Which pressure brings the lattice parameter a of ZrTi3O8 (P-4m2) to 3.827 Å, within 0.003 Å? The answer is sought with PBE in VASP. Calculations are available only at the following settings: 0, 4, 8, 12 and 16 GPa.

Starting at 0 GPa, the run gives 3.861 Å. The value so far is too high. Since pressure usually shortens the lattice parameters, the next run moves to 8 GPa, which gives 3.828 Å. The result is close enough to the target of 3.827 Å, and the search stops here.